Finding the biaxial strain in the (10-10) plane that gives NiAs (NiAs type) a desired volume per atom

For NiAs (NiAs type), the biaxial strain in the (10-10) plane is sought at which its volume per atom comes to 14.24 Å³, within 0.02 Å³, by means of PET-OMat-S calculations performed with UPET 0.3.1. Calculations are available only at -1, 0, +1 and +2 %, so the answer can be given only in terms of these settings.

Starting at +1 %, the first run returns 14.50 Å³. The value obtained so far is too high, and since stretching a crystal usually gives it more volume, the next run was placed at 0 %, which gave 14.37 Å³. A linear estimate based on the last two runs puts the target near −1.0 %. Since the closest setting available is −1 %, the run is made there, with a result of 14.25 Å³. The result is thus within the tolerance, which concludes the search after three runs.

For reference, the table that follows lists every run discussed so far, arranged in the sequence in which it was performed.

| strain (%) | volume per atom (Å³) |
|---|---|
| 1 | 14.50 |
| 0 | 14.37 |
| −1 | 14.25 |